**Searching among films that contain calcium for a chosen minimum direct gap**

Among 14 films that contain calcium, we look for one whose minimum direct gap is 4.11 eV, to within 0.20 eV. Each candidate is calculated separately with PBEsol, using VASP 6.6.1. For reference, we list the mean nearest-neighbour distance of each candidate. These values come from earlier calculations.

\begin{tabular}{lrrr}
\hline
candidate & crystal structure & film & mean nearest-neighbour distance (Å) \\
\hline
CaSb2O6(11-20) & P-31m & 10.5 Å & 2.0034 \\
CaC2(010) & C2/c & 8.2 Å & 1.6667 \\
CaMgSi(010) & Pnma & 8.8 Å & 2.7624 \\
CaBrCl(110) & P2/m & 3.5 Å & 2.6965 \\
CaZn2Sb2(11-20) & P-3m1 & 8.8 Å & 2.7419 \\
CaMgO4(001) & P2\_1/c & 7.7 Å & 1.7243 \\
CaF2(111) & fluorite & 12.5 Å & 2.3417 \\
CaLi2GeO4(100) & I-42m & 5.1 Å & 1.8591 \\
CaZnCdSb2(11-20) & P3m1 & 6.8 Å & 2.7775 \\
CaCuP(11-20) & P6\_3/mmc & 6.0 Å & 2.4378 \\
CaCd2Sb2(10-11) & – & 7 Å, Ca at the surface & 2.9241 \\
CaHfO2F2(11-20) & R3m & 5.5 Å & 2.0458 \\
CaLiAlF6(11-20) & P312 & 5.0 Å & 1.7963 \\
CaV2O6(110) & C2/m & 3.4 Å & 1.7519 \\
\hline
\end{tabular}

Earlier results for films that contain calcium show that those with a larger mean nearest-neighbour distance mostly have a smaller minimum direct gap. We use this to guide the choice of candidates.

The first candidate is CaLiAlF6(11-20), and its minimum direct gap comes out as 6.23 eV.

The result is above the target. We therefore choose a candidate with a larger mean nearest-neighbour distance, namely CaF2(111) at 2.3417 Å, and obtain 7.03 eV.

This result for CaF2(111) lies further from the target, which the rule of thumb did not predict. So the mean nearest-neighbour distance is only part of the picture, and we carry on. Since the value is too high, the next candidate should have a larger mean nearest-neighbour distance. We take CaCd2Sb2(10-11), with 2.9241 Å, which gives 0.75 eV.

From a linear estimate based on the last two runs, the target should lie at a mean nearest-neighbour distance near 2.6125 Å. The closest candidate left is CaBrCl(110), with 2.6965 Å. Its result is 4.17 eV.

Since this falls within the tolerance, this crystal is the answer, found after four runs.